This entry records a search over pressure for ZnCu2SnO4 (P4mm). The target is a volume per atom of 12.83 Å³, within 0.10 Å³, and each run is a PBE+D3(BJ) calculation in the unnamed plane-wave code. The available runs cover 0, 1.5, 3 and 6 GPa and nothing in between.

At 0 GPa the result is 14.10 Å³. With the value too high, I used what is known from physics: pressure lowers the volume per atom. That pointed me to 1.5 GPa, and the run gave 13.38 Å³. A straight line through the last two runs reaches the target at about 2.6 GPa. The nearest setting available is 3 GPa, which gives 12.82 Å³. That is close enough, so no further runs were needed.